At which thickness of a film with (100) faces does the mean nearest-neighbour distance of TiGe2 (Fddd) come to 2.543 Å, within 0.002 Å? This is determined here by calculations with PBEsol, carried out in the unnamed plane-wave code. Only the settings 3.7, 6.2, 8.7 and 11.2 Å were available for the runs.

Starting from 3.7 Å, the first result is 2.519 Å.

The opening run sat at one end of the available settings, and the value it produced was too low. The remaining candidates all lie on one side, so 6.2 Å comes next. Its result is 2.543 Å.

Since this falls within the tolerance, the search is finished.